Task: find the biaxial strain in the (0001) plane that gives Li3P (P6_3/mmc) a maximum zone-centre phonon frequency without LO shift of 517.6 cm⁻¹, within 1.0 cm⁻¹. The answer comes from PBEsol calculations done in VASP. Runs can only be done at -2, -1, 0, +1 and +2 %.

The first run, at 0 %, gives 492.4 cm⁻¹. Too low so far. To learn the direction, a second run is made at +2 %, giving 491.7 cm⁻¹.

The direction was wrong. Going to the other side, at -1 %, the calculation gives 501.3 cm⁻¹. The change was in the right direction but too small. Continuing to -2 % gives 517.5 cm⁻¹. This result is close enough to the target, so no further run is needed.